Which of 13 crystals of three elements has a density of 12.20 g/cm³, within 0.30 g/cm³? The density is calculated with PET-MAD-S 1.6 in UPET, one candidate at a time.

The table lists the known mean atomic mass of every candidate.

\begin{tabular}{lrr}
\hline
candidate & structure & mean atomic mass (u) \\
\hline
Ga3InP4 & P-4m2 & 56 \\
Sc4CuAu3 & Im-3m & 104 \\
LiSbTe2 & R-3m & 96 \\
HfNbN2 & Pmma & 75 \\
Sc3AlO6 & R3 & 26 \\
In2BAs3 & P3m1 & 78 \\
PdWSi & Fmm2 & 106 \\
ZrTaN2 & P-6m2 & 75 \\
CaSnSe2 & P4/mmm & 79 \\
Ca2TeSe & P4/nmm & 72 \\
TiV2C3 & Immm & 31 \\
ZrTi3Si8 & Cm & 38 \\
Cd2Sb2O7 & C2/m & 53 \\
\hline
\end{tabular}

Earlier results for crystals of three elements show that those with a higher mean atomic mass mostly have a higher density. This trend guided the choice of candidates.

A first calculation for Ga3InP4 yields 4.32 g/cm³. Too low, so the search moves to a higher mean atomic mass. PdWSi, with 106 u, gives 12.38 g/cm³. This is the crystal sought. The search took two runs.